### Search over pressure for the lattice parameter a of CsGaSeO (Pmm2)

For CsGaSeO (Pmm2), the pressure giving a lattice parameter a of 3.3674 Å, within 0.0020 Å, was sought. The runs used MACE-MPA-0 in MACE 0.3.16. Runs were available for 0, 0.5, 1 and 1.5 GPa, and only for these.

The search began at 0 GPa, which gave 3.4002 Å. It is known that pressure usually shortens the lattice parameters. With the value too high, 1 GPa was chosen next and gave 3.3782 Å. Taking a straight line through the previous two runs, the target lay at about 1.49 GPa. 1.5 GPa was the nearest setting available and gave 3.3677 Å. This was within the tolerance, and the search ended after three runs.